# Searching crystals of four elements for a wanted formation energy

Which of 15 crystals of four elements has a formation energy of -2.885 eV/atom, within 0.070 eV/atom? The formation energy is calculated with PBE+U in VASP, one candidate at a time. Each candidate's mean atomic mass is given below. It does not need to be calculated:

```
candidate	mean atomic mass (u)
Cs5RbMn2O5 (Cm)	72
Sr3MnTlO6 (C2/c)	56
Ba5Cr2BiO10 (I4/mmm)	64
Ga2Ni2Bi2O9 (Pbam)	55
VFeO2F2 (Pmc2_1)	29
MnAgSi2O6 (C2/c)	31
LiMg6CrO8 (P4/mmm)	21
VCoOF5 (P3_1)	28
Na2MgFeF7 (Imma)	24
Rb2Mn2Bi2O7 (P-3m1)	62
SrMnSi2O6 (C2/c)	29
K2NiAgF6 (Fm-3m)	36
Gd2Pt7SiP3 (I-4m2)	139
BaVP2O8 (C2/c)	32
MgCoSiO4 (Pnma)	25
```

To pick the next candidate, we use a trend seen in earlier results for crystals of four elements: a higher mean atomic mass mostly comes with a higher formation energy.

We start with Gd2Pt7SiP3. Its formation energy comes out as -0.839 eV/atom. With the value above the target, K2NiAgF6 is chosen for its lower mean atomic mass of 36 u. It yields -2.380 eV/atom. Too high. A lower mean atomic mass is needed, so LiMg6CrO8 (21 u) is next, giving -2.873 eV/atom. Since the result lies within the tolerance, the search is over and this crystal is the one sought.